The aim of this series is to determine at which biaxial strain in the (0001) plane the density of YScB2O6 (R-3) reaches 3.693 g/cm³, within 0.005 g/cm³. Calculations with PBE in GPAW 26.7.0 are used to answer this. Runs are possible at 0, +1, +2 and +3 % and at no other settings.

The initial run was made at 0 % and produced 3.760 g/cm³.

It is established that stretching a crystal usually lowers its density. Given that the value so far is too high, the next setting to examine is +2 %, and its result is 3.696 g/cm³. The tolerance is met, and the search is accordingly closed.